Control of the density of Pt3Ru5 (P-6m2) by biaxial strain in the (0001) plane

The target is a density of 16.38 g/cm³ ± 0.04 g/cm³ for Pt3Ru5 (P-6m2). The required biaxial strain in the (0001) plane is found from PBEsol runs in VASP 6.6.1. The accessible settings are restricted to -2, -1, 0, +1 and +2 %.

The first run, at 0 %, gives 16.18 g/cm³. The result so far is too low. Given that stretching a crystal usually lowers its density, -2 % is run next and yields 16.59 g/cm³. Linear estimation puts the target at about -1.0 %. The nearest setting available is -1 %, giving 16.38 g/cm³. This is within tolerance of the target, and no further runs are needed.

The table below lists every run in chronological order.

```json
[
  {"strain (%)": 0, "density (g/cm³)": 16.18},
  {"strain (%)": -2, "density (g/cm³)": 16.59},
  {"strain (%)": -1, "density (g/cm³)": 16.38}
]
```